Using PBE in GPAW 26.7.0, we searched for the pressure at which the effective hole mass of LaSc2BiO6 (P3m1) equalled 1.716 mₑ within 0.004 mₑ. Runs could be carried out only at 0, 2.5, 5 and 7.5 GPa, so the search was restricted to these settings.

The search started with a run at 2.5 GPa, which gave 1.663 mₑ. As the first value was too low and its trend unknown, a second run was made at 5 GPa, which gave 1.692 mₑ. Drawing a straight line through the last two results, we estimated the target at about 7.1 GPa. We ran at 7.5 GPa, the nearest available setting, and obtained 1.715 mₑ. This was within the tolerance of the target, and the search ended after three runs.

All runs from this exercise are collected in the following table in the order in which they were made.

```
pressure (GPa)	hole mass (mₑ)
2.5	1.663
5	1.692
7.5	1.715
```